We want the pressure that brings the mean nearest-neighbour distance of ZnSi2GeN4 (I-4) to 1.8609 Å, give or take 0.0020 Å. Calculations with MACE-MPA-0, run in MACE 0.3.16, are used to find it. Only 0, 1.5, 3 and 6 GPa are on offer as run settings.

A first calculation at 0 GPa comes out at 1.8740 Å. Current result too high. Physically, pressure usually brings the atoms closer together. That points towards 3 GPa, which returns 1.8644 Å.

The change was in the right direction but too small, so 6 GPa, further along, is tried next. It gives 1.8556 Å. Closing this one unmatched. 3 GPa is the closest result (1.8644 Å), but like its neighbour it sits outside the tolerance. Since 1.8609 Å lies between the results for 3 GPa and 6 GPa, a straight-line estimate puts it at about 4.2 GPa.